### Selection by formation energy among crystals that contain tantalum

The formation energy of 8 crystals that contain tantalum is computed candidate by candidate at the PBEsol level in VASP 6.6.1 until a value of −0.60 eV/atom within 0.09 eV/atom is obtained. For each candidate, the mean nearest-neighbour distance obtained in earlier calculations is summarised in the table below.

| candidate | mean nearest-neighbour distance (Å) |
|---|---|
| Zr2TaC2N (P-3m1) | 2.2663 |
| Ta2NbPO10 (Cm) | 1.7769 |
| La2TaAlO7 (Cmmm) | 2.1138 |
| LaY5Ta2O14 (C2/m) | 2.0867 |
| Ti2TaRu3 (Cmmm) | 2.6570 |
| TaMo2 (Cmcm) | 2.7059 |
| KLiTa2Se6 (R3) | 2.5613 |
| Ta4AlC3 (P6_3/mmc) | 2.2652 |

The choice of candidates is guided by earlier results for crystals that contain tantalum, in which those with a larger mean nearest-neighbour distance mostly show a higher formation energy.

A value of −0.73 eV/atom is obtained for KLiTa2Se6, the first candidate. A larger mean nearest-neighbour distance is sought next because the value is too low, and Ti2TaRu3, with a mean nearest-neighbour distance of 2.6570 Å, gives −0.61 eV/atom. The target of −0.60 eV/atom is thus met by this crystal, and no further candidates were examined.